## Search over the strain along [0001] under uniaxial stress for a desired volume per atom of Be2CdHgS4 (P3m1)

For Be2CdHgS4 (P3m1), the aim is a volume per atom of 19.041 Å³ within 0.005 Å³. The strain along [0001] under uniaxial stress is varied, and each setting is calculated with PBEsol in SIESTA 5.4.2. The available settings for this search are -1.5, -0.75, 0, +0.75 and +1.5 %, so the answer has to be taken from these alone.

The initial setting is −0.75 %, and it gives 18.961 Å³.

Because stretching a crystal usually gives it more volume, a result that is too low tells us which side of the range to try next. We therefore choose 0 % and obtain 18.983 Å³.

Based on a linear estimate through the last two runs, the target should lie at about +1.98 %. At +1.5 %, the nearest available setting, the result is 19.041 Å³.

The search is therefore complete after three runs.